Of 10 sheets that contain titanium, the one whose work function equals 6.279 eV to within 0.050 eV is to be identified. Calculations are done singly, with LDA using CP2K.

The candidates and their mean nearest-neighbour distance, as obtained in earlier calculations, are as follows.

```
candidate	form	mean nearest-neighbour distance (Å)
TiSeS	2 layers	2.4217
Ti2Te2SeS	single layer	2.5299
TiTeSe	single layer	2.5801
TiMoS4	2 layers	2.3798
ZrTiTe4	2 layers	2.7705
ZrTiSb2Br2	single layer	2.6678
ZrTiTe3Se	single layer	2.6847
TiS2	5 layers	2.3816
TiSnS4	2 layers	2.4300
TiSnSe2S2	single layer	2.4910
```

The choice is guided by a trend seen in earlier results for sheets that contain titanium: where the mean nearest-neighbour distance is larger, the work function is mostly smaller. The first calculation, for Ti2Te2SeS, yielded 5.208 eV. Too low. Following the rule of thumb, TiS2 was chosen next for its smaller mean nearest-neighbour distance of 2.3816 Å, and it gave 5.925 eV. The result falls short of the target. The next candidate is therefore TiMoS4, whose mean nearest-neighbour distance is smaller at 2.3798 Å. Its result was 6.283 eV. The result matches the target of 6.279 eV, so this is the crystal that was looked for. The search took three runs.